To find which of 10 crystals that contain lead has a volume per atom of 31.72 Å³ within 1.00 Å³, candidates are calculated one at a time with PBE+D3(BJ) in VASP.

The candidates and their known mean atomic mass are as follows:

| candidate | mean atomic mass (u) |
|---|---|
| SnPbO3 (Cmcm) | 74.8 |
| Si4PbC7 (P-6) | 33.6 |
| WPbSe2N2 (P4mm) | 96.2 |
| CdPbS2 (P-6m2) | 95.9 |
| SiPbS4 (P-4m2) | 60.6 |
| Nb2PbAs2O9 (I4/mmm) | 49.1 |
| Hg2SnPbO5 (P3m1) | 89.7 |
| K4PbTeC (R3m) | 71.9 |
| SrPbO3 (P6_3mc) | 68.6 |
| CaPbPI (Pmm2) | 101.3 |

The choice is guided by a trend seen in earlier results for crystals that contain lead: those with a higher mean atomic mass mostly show a larger volume per atom. The search starts with SnPbO3, whose volume per atom comes out as 14.21 Å³. The result is below the target. The next candidate, CaPbPI, has a higher mean atomic mass of 101.3 u and gives 39.76 Å³. A linear estimate places the target at a mean atomic mass of about 93.0 u. The nearest candidate still available is CdPbS2, with 95.9 u, and its result is 31.25 Å³. Since the value is within the tolerance, this crystal is the answer, and no further crystals need to be checked.